### Si5GeN8 (Pm): finding the right biaxial strain in the (001) plane for a target effective hole mass

This search looks for the biaxial strain in the (001) plane that brings the effective hole mass of Si5GeN8 (Pm) to 1.19 mₑ (tolerance 0.01 mₑ). Calculations use PBE in VASP. The available settings are limited to -1.5, 0, +1.5 and +3 %, and the answer must be sought among these.

First run at +3 %: 1.07 mₑ.

First run was at the edge of the available settings, and the value fell short. That leaves only settings on one side to try. Running 0 % next: 1.11 mₑ.

That moved toward the target but fell short, so a run further on at -1.5 % gives 1.19 mₑ.

Good enough. At -1.5 % the result is 1.19 mₑ, so we stop here after three runs.